**A target band gap among crystals that contain lithium**

Question: which of 12 crystals that contain lithium has a band gap of 1.30 eV, within 0.10 eV? We calculate the band gap with PBEsol in FLEUR MaX-R8.1, one candidate at a time. All structures were first relaxed with r2SCAN. The calculations here then started from them. The mean atomic mass of every candidate is already known:

| candidate | structure | mean atomic mass (u) |
|---|---|---|
| LiLaTi2O6 | P4/mmm | 34 |
| Li5MoAsPN | Pmmm | 28 |
| NaLi2LaSb2 | P-3m1 | 70 |
| LiPt2Sn | Heusler | 129 |
| LiAl2Rh | Heusler | 41 |
| NaLi2LaP2 | P-3m1 | 40 |
| NaLi2P | Heusler | 17 |
| Li2Se | antifluorite | 31 |
| RbLi2Sb | Heusler | 55 |
| LiAlO2 | R-3m | 16 |
| LiLaCdSb2 | Pmmm | 100 |
| Li2Al3Ag3 | Pmmm | 52 |

Earlier results on crystals that contain lithium link the two properties. Where the mean atomic mass is higher, the band gap is mostly smaller, and this guides which candidate to try.

We start with LiLaCdSb2, which gives 0.00 eV. Too low. So next a crystal with a lower mean atomic mass: NaLi2LaSb2, whose mean atomic mass is 70 u. It gives 0.31 eV. The result is below the target, so we move to a lower mean atomic mass. Li2Al3Ag3 has 52 u and gives 0.00 eV. The result for Li2Al3Ag3 moved away from the target, against the rule of thumb. So the mean atomic mass is not all that counts. The search goes on. Since that is too low, we pick a crystal with a lower mean atomic mass, namely Li5MoAsPN at 28 u. It gives 0.00 eV. The value falls short. A lower mean atomic mass should help, so LiAlO2, at 16 u. It gives 6.45 eV. Too high. So next a crystal with a higher mean atomic mass: NaLi2P, whose mean atomic mass is 17 u. It gives 1.35 eV. So this is the crystal we were looking for.